The target is a mean nearest-neighbour distance of 2.62 Å, with a tolerance of 0.02 Å. We compute candidates from 10 crystals that contain iron one after the other, using PBE in VASP. The candidates and their known mean atomic mass are:

```
candidate	mean atomic mass (u)
AlFe3 (Cu3Au type)	48.63
Fe3CoB4 (Imm2)	33.71
FeCo3Pt3Mo (Pmm2)	114.23
Fe2CuPdN (P4/mmm)	59.13
LaTiFe4Si4 (C2/m)	52.25
Fe3O2F4 (Pmn2_1)	30.61
Mn3Fe9Co4 (Pmmm)	56.45
GaFe2Co (Heusler)	60.09
Fe6AsP2 (P-6)	52.44
Fe3Ni4Hg (Pmmm)	75.36
```

For crystals that contain iron, earlier results link a higher mean atomic mass with a larger mean nearest-neighbour distance in most cases. The next choice relies on this.

The search opens with Fe3Ni4Hg. Its mean nearest-neighbour distance is 2.51 Å. Since the result is too low, we go to a higher mean atomic mass: FeCo3Pt3Mo, at 114.23 u, gives 2.61 Å. This crystal is the one the search looks for, and the search ends after two runs.